## The maximum zone-centre phonon frequency without LO shift of crystals of four elements and the search for a target value

This search looked for a crystal among 11 crystals of four elements with a maximum zone-centre phonon frequency without LO shift of 504.3 cm⁻¹, within 20.0 cm⁻¹. The maximum zone-centre phonon frequency without LO shift was computed one candidate at a time, with PET-OMat-S in UPET 0.3.1.

Before the search began, the mean atomic mass of each candidate was known. It is given below.

| candidate | structure | mean atomic mass (u) |
|---|---|---|
| ZrHf4Ta3Si8 | Pmm2 | 98.29 |
| Al2SnPbO6 | Fm-3m | 47.59 |
| VInAsN | R3m | 63.67 |
| TiNbAl2Co4 | Pmm2 | 53.81 |
| CrCd2Pt2Ru | R3m | 128.01 |
| MgCdCo2O4 | Pm | 39.82 |
| LaCoAgSi2 | I-4m2 | 72.38 |
| Au4GePbP4 | Amm2 | 119.16 |
| ZrHfV2Si4 | Pm | 60.49 |
| LaCoAuGe2 | I-4m2 | 108.01 |
| Cr4AlSnC2 | P-6m2 | 47.21 |

Among crystals of four elements, a higher mean atomic mass had mostly come with a lower maximum zone-centre phonon frequency without LO shift in earlier results, so this trend was followed when picking candidates. I started with LaCoAgSi2, which gave 337.4 cm⁻¹. Because the result was too low, the search turned to a lower mean atomic mass. MgCdCo2O4, with a mean atomic mass of 39.82 u, gave 517.5 cm⁻¹. The result was within the tolerance, so this crystal was the one looked for.